This page records a search for the strain along [11-20] under uniaxial stress at which the band gap of ZnCd3Se4 (P3m1) comes to 0.570 eV, with a tolerance of 0.004 eV. All runs use PBEsol in VASP 6.6.1. Any answer must be taken from the settings that can actually be run, which are 0, +1.5, +3 and +4.5 %.

At +3 %, the first value obtained is 0.512 eV. Too low, then, and with one run there is no telling which direction helps. A run at +4.5 % follows and yields 0.488 eV. A straight line through the last two runs reaches the target at about -0.6 %. The nearest available setting is 0 %, which gives 0.572 eV. That is within the tolerance, and the search is complete.